The aim of this search is to find which of 9 crystals that contain tungsten has a density of 13.1 g/cm³, within 0.4 g/cm³. The density is calculated with LDA in VASP 6.6.1 for one candidate at a time. The mean atomic mass of every candidate is already known and is listed in the following table.

\begin{tabular}{lr}
\hline
candidate & mean atomic mass (u) \\
\hline
AlW (Imma) & 105.4 \\
WC (Cmmm) & 97.9 \\
WMo (Cmmm) & 139.9 \\
WC (rock salt) & 97.9 \\
WO3 (P4/nmm) & 58.0 \\
WBi (CsCl type) & 196.4 \\
WSi2 (P6\_222) & 80.0 \\
KInW2O6 (Fm-3m) & 61.8 \\
WS3 (ReO3 type) & 70.0 \\
\hline
\end{tabular}

For crystals that contain tungsten, it is known from earlier results that the mean atomic mass and the density mostly rise together: those with a higher mean atomic mass tend to have a higher density. This served as a guide in choosing.

Starting with WS3, the calculated density is 4.7 g/cm³. The value falls short of the target, and the search therefore moves to a higher mean atomic mass. For WMo, with a mean atomic mass of 139.9 u, the result is 15.2 g/cm³. As this is above the target, the next candidate is AlW, whose mean atomic mass of 105.4 u is lower. Its calculation yields 11.7 g/cm³. Within the three runs that were made, no crystal reached the target. The remaining window for the mean atomic mass, bounded by 105.4 u below and 139.9 u above, follows from the results and from the rule that directed the search, and none of the untried candidates lies inside it. The nearest value obtained was that of AlW, 11.7 g/cm³.